We want the density of SiGeO4 (Fmmm) to be 2.640 g/cm³, within 0.020 g/cm³. The question is which pressure gives this. Calculations with PET-OMat-S+D3(BJ) in UPET answer it. Only the following settings can be computed: 0, 4, 8, 12 and 16 GPa.

First, a run at 0 GPa. This gives 2.328 g/cm³. We have a value that is too low. It is known that pressure raises the density. This points to 4 GPa as the next setting. That run gives 2.410 g/cm³.

Fit a straight line to the last two points. The target falls at about 15.2 GPa. So the next run is at 16 GPa. It gives 2.653 g/cm³. This value is close enough to the target of 2.640 g/cm³. The search stops here.